Calculations with rigid-ion Morse in LAMMPS are used to find the pressure at which the lattice parameter a of SrO (rock salt) is 5.0294 Å, within 0.0100 Å. Within the present scheme, calculations are possible exclusively at 0, 3, 6 and 12 GPa.

The search begins at 3 GPa, where the value is 5.0839 Å. The current value is too high. It is known that pressure usually shortens the lattice parameters. The search therefore moves to 12 GPa, which yields 4.9483 Å. Linear estimation from the last two results places the target near 6.6 GPa. The closest setting available is 6 GPa, where the value is 5.0324 Å. Since this is within the tolerance, the search terminates here, having required three runs.